The question in this section is which of 11 crystals of four elements has a formation energy of −0.8935 eV/atom, to within 0.0300 eV/atom. The formation energy was calculated one candidate at a time with PBE+D3(BJ) in GPAW 26.7.0.

Values of the volume per atom from earlier calculations are available for all the candidates and are listed in the table.

| candidate | structure | volume per atom (Å³) |
|---|---|---|
| GaInSeS | P6_3mc | 25.3 |
| NbW3Se2S6 | P3m1 | 18.2 |
| MgZnAsCl | P3m1 | 24.0 |
| TaBiAs2Cl2 | P-6m2 | 21.4 |
| MnCdAsCl | P-6m2 | 24.6 |
| Hf2SiGeTe8 | Cm | 27.6 |
| Ta2GaBiSe8 | P2 | 24.5 |
| SiGe3C2O4 | C2 | 11.9 |
| VSn3Se4S4 | P-3m1 | 22.4 |
| Zr2W2Se3S5 | P3m1 | 20.3 |
| Bi6Te4Se3S2 | Cm | 29.8 |

The choice of candidates was guided by earlier results for crystals of four elements, in which a larger volume per atom is mostly accompanied by a higher formation energy.

For the first candidate, VSn3Se4S4, the formation energy is −0.4970 eV/atom. As this is too high, a crystal with a smaller volume per atom was needed, and NbW3Se2S6, at 18.2 Å³, gives −0.9110 eV/atom. As this falls within the tolerance, this crystal is the one sought, and no further crystals were examined.